The target is a mean nearest-neighbour distance of 2.237 Å, within 0.030 Å, among 12 crystals that contain indium. Each candidate is calculated separately with r2SCAN+rVV10 in the unnamed code.

The candidates and their known mean atomic mass are as follows:

| candidate | structure | mean atomic mass (u) |
|---|---|---|
| AlGa6InSb6As2 | Imm2 | 90.03 |
| AlGa4In3Sb8 | Pm | 101.53 |
| InAgSe2 | I-42d | 95.16 |
| Al3In3Bi3AsP2 | Cm | 99.10 |
| In4As3P | Amm2 | 89.38 |
| AlIn2N3 | Cmc2_1 | 49.77 |
| InF | rock salt | 66.91 |
| Lu3GaInN5 | R3m | 77.95 |
| In3Ni2 | P-3m1 | 92.37 |
| TaInO4 | P2/c | 59.96 |
| V2InN | P6_3/mmc | 57.68 |
| In4Se3S | Pm-3m | 91.03 |

In earlier results for crystals that contain indium, mean atomic mass and mean nearest-neighbour distance mostly rise together, a higher mean atomic mass coming with a larger mean nearest-neighbour distance. The next candidate is chosen accordingly. The first result, for Al3In3Bi3AsP2, is 2.518 Å. This is above the target. A candidate with a lower mean atomic mass should help, and Lu3GaInN5 has one, at 77.95 u. Its result is 2.295 Å. The last two results, joined by a straight line, suggest a mean atomic mass of about 72.45 u. Among the rest, InF (66.91 u) is nearest. It gives 2.720 Å. The result for InF moved away from the target, against the rule of thumb, so the mean atomic mass is not all that counts. The search goes on. Since the result is above the target, AlIn2N3 is chosen next for its lower mean atomic mass of 49.77 u. Its result is 2.017 Å. A linear estimate from the last two results points to a mean atomic mass of about 55.13 u. The nearest remaining candidate is V2InN, at 57.68 u, which gives 2.223 Å. This crystal is the one looked for, found after five runs.